**Finding the share of Pb replaced by Cd at which CsPbF3 (cubic perovskite) reaches a chosen mean nearest-neighbour distance**

This part asks at which share of Pb replaced by Cd the mean nearest-neighbour distance of CsPbF3 (cubic perovskite) comes to 2.54 Å, with a tolerance of 0.01 Å. To answer this, calculations were run with PW91 in SIESTA 5.4.2. No settings other than 0, 33.3, 66.7 and 100 % can be used in the calculations.

At 66.7 %, the first calculation gives 2.47 Å. This is too low, and one run alone does not show which way to go, so a second run is made at 100 %. It gives 2.46 Å. Because the last step was in the wrong direction, 33.3 %, on the opposite side, is tried next. It gives 2.54 Å. Since this lies within the tolerance, no further runs are needed.

To make the steps easier to follow, every run described above is listed in the table below in the order it was made.

```json
[
  {"share replaced (%)": 66.7, "mean nearest-neighbour distance (Å)": 2.47},
  {"share replaced (%)": 100, "mean nearest-neighbour distance (Å)": 2.46},
  {"share replaced (%)": 33.3, "mean nearest-neighbour distance (Å)": 2.54}
]
```